## A target surface energy among films that contain zinc

The question here is which of 12 films that contain zinc has a surface energy of 1.071 J/m², within 0.040 J/m². We calculate the surface energy for one candidate at a time, using r2SCAN+D3(BJ) in the unnamed plane-wave code. From earlier calculations, the mean nearest-neighbour distance of each candidate is already known. The values are listed below.

\begin{tabular}{lrrr}
\hline
candidate & crystal structure & film & mean nearest-neighbour distance (Å) \\
\hline
NaScZn4N4(100) & P2/m & 17.3 Å & 2.055 \\
MgZn2N2(10-11) & P-3m1 & 12.8 Å & 2.056 \\
ZnCd2Se2S(100) & I-4m2 & 8.4 Å & 2.453 \\
MgZnO2(010) & C2/m & 7.5 Å & 2.030 \\
ZnO(110) & P4\_2/mnm & 17.6 Å & 1.911 \\
MgZnHgTe3(100) & Imm2 & 11.2 Å & 2.695 \\
MgZn2Te3(100) & Imm2 & 10.9 Å & 2.629 \\
LiZnP(110) & half-Heusler & 10.2 Å & 2.410 \\
Zn4CdTe4Se(100) & Imm2 & 8.6 Å & 2.542 \\
Zn2GeSnAs4(100) & I-4 & 11.5 Å & 2.439 \\
Zn2SiO4(010) & Pbam & 14.0 Å & 1.830 \\
Zn2Al7(10-10) & P-31m & 16.9 Å & 2.726 \\
\hline
\end{tabular}

In films that contain zinc, as earlier results show, the surface energy mostly decreases as the mean nearest-neighbour distance becomes larger. This served as our guide in the search. The first candidate is MgZn2Te3(100), and its surface energy comes out as 0.450 J/m². Too low, so we move to a smaller mean nearest-neighbour distance. The candidate LiZnP(110) has 2.410 Å and gives 0.916 J/m². The last result falls short, so we go to NaScZn4N4(100), where the mean nearest-neighbour distance is smaller (2.055 Å). The calculation gives 1.077 J/m². This is within the tolerance of the target value, so this crystal is the one we wanted and no further candidates need to be checked.